Searching crystals of space group P-1 for a wanted minimum direct gap

Task: which of 8 crystals of space group P-1 has a minimum direct gap of 0.86 eV, within 0.10 eV? We calculate the minimum direct gap with PBE+D3(BJ) in Quantum ESPRESSO, one candidate at a time. Earlier calculations provide one more number per candidate, the formation energy. See the table.

<table>
<tr><th>candidate</th><th>formation energy (eV/atom)</th></tr>
<tr><td>RbBH8O7</td><td>-1.2631</td></tr>
<tr><td>As2Se3S11</td><td>0.1550</td></tr>
<tr><td>BiPF10</td><td>-2.1089</td></tr>
<tr><td>HgSbS3</td><td>-0.0688</td></tr>
<tr><td>LiBH8O7</td><td>-1.2808</td></tr>
<tr><td>NaBH8O7</td><td>-1.2652</td></tr>
<tr><td>P2S3</td><td>-0.2165</td></tr>
<tr><td>KBH8O7</td><td>-1.2644</td></tr>
</table>

Earlier results for crystals of space group P-1 show a pattern. Those with a higher formation energy mostly have a smaller minimum direct gap. This guides our choice.

The search begins with NaBH8O7, which gives 4.04 eV. The result is too high. Next comes a crystal with a higher formation energy. We take As2Se3S11 (0.1550 eV/atom) and get 0.87 eV. This is the crystal we were looking for.